Screening of crystals that contain palladium for a chosen value of the maximum zone-centre phonon frequency without LO shift

I ask which of 9 crystals that contain palladium has a maximum zone-centre phonon frequency without LO shift of 1813 cm⁻¹, within 10 cm⁻¹, and calculate the maximum zone-centre phonon frequency without LO shift one candidate at a time with PBE in VASP. From earlier calculations, I have the following values of mean nearest-neighbour distance for the candidates.

```
candidate   structure  mean nearest-neighbour distance (Å)
Rb2PdC2         P-3m1                                2.191
TiAgPd2          Pmmn                                2.788
Li2PdS2          Immm                                2.381
TiPd3      Cu3Au type                                2.774
CaPd2P2        I4/mmm                                2.499
NiPd          WC type                                2.628
NiPdBi2         P-3m1                                2.763
CaPdBr6           R-3                                2.572
PdPt           P4/mmm                                2.791
```

Among crystals that contain palladium, a larger mean nearest-neighbour distance has mostly gone with a lower maximum zone-centre phonon frequency without LO shift in earlier results, and I rely on this to choose among the candidates.

I begin with NiPd and find a maximum zone-centre phonon frequency without LO shift of 241 cm⁻¹.

Since the value is too low, the next candidate should have a smaller mean nearest-neighbour distance. I take Rb2PdC2 (2.191 Å), which yields 1809 cm⁻¹.

The calculation for Rb2PdC2 gives 1809 cm⁻¹ and thus meets the target. In total, I needed two runs.